This section seeks, among 10 crystals that contain germanium, a crystal whose volume per atom equals 25.82 Å³ to within 0.60 Å³, with each candidate calculated in turn using PBEsol as implemented in the unnamed plane-wave code. Already known for each candidate is the mean atomic mass, which the following table lists.

| candidate | structure | mean atomic mass (u) |
|---|---|---|
| ZnGeO3 | Pnma | 37.2 |
| Mn3Fe6Si2Ge | Immm | 52.4 |
| CdGeSbP | R3m | 84.4 |
| Zn2GeO3 | P6_3mc | 41.9 |
| Ni2PdRuSi2Ge2 | Pm | 65.8 |
| SiGe3Sn2 | Imm2 | 80.6 |
| Ge3Se2S | C2/m | 68.0 |
| Si13Ge | R3 | 31.3 |
| Hf2SiGeO8 | Cmm2 | 48.8 |
| Re2SiGe | P2_1 | 118.3 |

Previous results for crystals that contain germanium suggest a common trend: where the mean atomic mass is higher, the volume per atom is mostly larger as well, and the search draws on this.

For the first candidate, Ge3Se2S, the result is 20.67 Å³. Because the value is below the target, CdGeSbP is tried next, since its mean atomic mass of 84.4 u is higher. It returns 26.74 Å³. From a straight line through the last two results, the target should correspond to a mean atomic mass of roughly 81.9 u, and the nearest remaining candidate, SiGe3Sn2 with 80.6 u, gives 25.87 Å³. This crystal thus meets the target of 25.82 Å³, which concludes the search.